### Which of the crystals with the rock-salt structure has the wanted elastic constant C44?

Task: among 11 crystals with the rock-salt structure, find one with an elastic constant C44 of 44 GPa, within 1 GPa. Each candidate is calculated separately with PBEsol in VASP.

Earlier calculations give the mean nearest-neighbour distance of each candidate, listed in the table below.

```
candidate  mean nearest-neighbour distance (Å)
ZrS                                     2.5841
TiGe                                    2.5658
LiBr                                    2.7049
GdBi                                    3.1469
NiS                                     2.3275
TiB                                     2.2451
CuSe                                    2.5259
EuSe                                    2.9806
HgSe                                    2.8406
BaTe                                    3.4844
TiAs                                    2.5629
```

The choice is guided by earlier results for crystals with the rock-salt structure, where a lower elastic constant C44 is mostly found together with a larger mean nearest-neighbour distance. Starting with GdBi, the result is 18 GPa. With the value below the target, NiS is chosen for its smaller mean nearest-neighbour distance of 2.3275 Å. It yields 31 GPa. Too low. A smaller mean nearest-neighbour distance is needed, so TiB (2.2451 Å) is next, giving 44 GPa. This crystal matches the target of 44 GPa within the tolerance, so it is the one we were looking for.